**The minimum direct gap we want: a search through crystals that contain phosphorus**

Which of 11 crystals that contain phosphorus has a minimum direct gap of 2.086 eV, to within 0.100 eV? I answer it with TASK in VASP, one candidate after another. These values use structures that I first relax with r2SCAN.

Here is the known mean atomic mass of every candidate.

```
candidate	structure	mean atomic mass (u)
BaMg2P2	I4/mmm	49.6
AlIn2AsP2	Cm	65.6
BP	R-3m	20.9
Ga2InAs2P	P3m1	72.5
GaIn5BiP5	Pmm2	84.0
AlPS4	I-4	31.0
Al5SbAs3P	R3m	51.2
Si2BP	I-42d	24.5
Ga2BP3	I-4m2	40.5
Al4AsP3	R3m	34.5
Al3InAsP3	Pmm2	45.5
```

Among crystals that contain phosphorus, a higher mean atomic mass mostly goes with a smaller minimum direct gap, according to earlier results. That guides which candidate I try.

Al4AsP3 goes first, at 3.216 eV. That is too high, so I take a crystal with a higher mean atomic mass next: Al5SbAs3P, whose mean atomic mass is 51.2 u. It gives 2.029 eV. This meets the target 2.086 eV within the tolerance, and the search ends with this crystal.